Determination of the pressure at which TiNiGe (Pnma) attains a specified lattice parameter c

Calculations with PET-OMat-S+D3(BJ) in UPET 0.3.1 are used to establish the pressure that gives TiNiGe (Pnma) a lattice parameter c of 7.014 Å, to within 0.005 Å. Calculations are available only at the settings 0, 3, 6 and 9 GPa.

The search is begun at 3 GPa, where 7.046 Å is found. A value that is too high has been obtained up to this point. Given that pressure usually shortens the lattice parameters, the next run is made at 6 GPa. The result is 7.016 Å. The result agrees with the target, 7.014 Å, to within the tolerance. The search is therefore stopped.